The strain along [1-100] under uniaxial stress required for a prescribed minimum direct gap in ZnSnO3 (R3c)

This search targets a minimum direct gap of 1.13 eV (within 0.01 eV) for ZnSnO3 (R3c) by varying the strain along [1-100] under uniaxial stress. All runs use PBEsol in the unnamed code. Calculations were feasible at 0, +1.5, +3 and +4.5 % and at no other setting.

The initial run at 0 % gives a value of 1.25 eV.

My first result, obtained at one limit of the settings, exceeded the target. With only one direction left to explore, I ran +3 % next and obtained 1.13 eV. This matches the target of 1.13 eV within the tolerance, so I stopped the search after two runs.